## Finding the biaxial strain in its plane at which InS (single layer) reaches the wanted mean nearest-neighbour distance

We look for the biaxial strain in its plane at which InS (single layer) has a mean nearest-neighbour distance of 2.559 Å, within 0.001 Å. All runs use PBE in Quantum ESPRESSO 7.5. Calculations can be run at -1, -0.5, 0, +0.5 and +1 % and at no other settings.

The first run, at 0 %, gives 2.550 Å.

The value so far is too low. Since stretching a crystal usually moves its atoms apart, the next run used +1 %, which gave 2.558 Å. The result meets the target of 2.559 Å within tolerance, and the search is complete.